### Matching a target band gap within a set of crystals that contain selenium

Among 12 crystals that contain selenium, one with a band gap of 2.275 eV, within 0.050 eV, is to be found. Candidates are calculated one at a time with HSE06@PBE in GPAW. A separate r2SCAN relaxation preceded these calculations.

Known in advance for all candidates is the mean atomic mass, given in the following table.

| candidate | structure | mean atomic mass (u) |
|---|---|---|
| Zn4TeSe2S | I-42m | 72.4 |
| LiAsSe2 | Cc | 60.0 |
| Ba2GeTeSe2S | Pm | 95.0 |
| MgHgTeSe | R3m | 107.9 |
| MgZn2CdTe2Se2 | Cmm2 | 85.1 |
| NaBiSe2 | R-3m | 97.5 |
| NaLiY2Se4 | Cm | 65.5 |
| Pb4SeS3 | C2/m | 125.5 |
| MgZnCd2Se4 | Imm2 | 78.8 |
| Cd3TeSeS | Cm | 96.0 |
| CaMg2ZnCd2Se6 | Cm | 71.1 |
| Rb5NaSe3 | P-62m | 76.4 |

Among crystals that contain selenium, a higher mean atomic mass has mostly gone with a smaller band gap in earlier results. The choice is guided by this. The search starts with NaLiY2Se4, for which a band gap of 2.328 eV is obtained. Since the last value exceeds the target, a candidate with a higher mean atomic mass is chosen. CaMg2ZnCd2Se6 (71.1 u) gives 2.356 eV. Against the rule of thumb, CaMg2ZnCd2Se6 moved the result away from the target. Clearly the mean atomic mass is not the only factor, and the search goes on. Since the last value exceeds the target, a candidate with a higher mean atomic mass is chosen. Rb5NaSe3 (76.4 u) gives 1.881 eV. Linear estimate: a mean atomic mass of about 72.0 u. Nearest remaining candidate: Zn4TeSe2S, at 72.4 u. Result: 2.283 eV. The target of 2.275 eV is met by this crystal. The search is complete after four runs.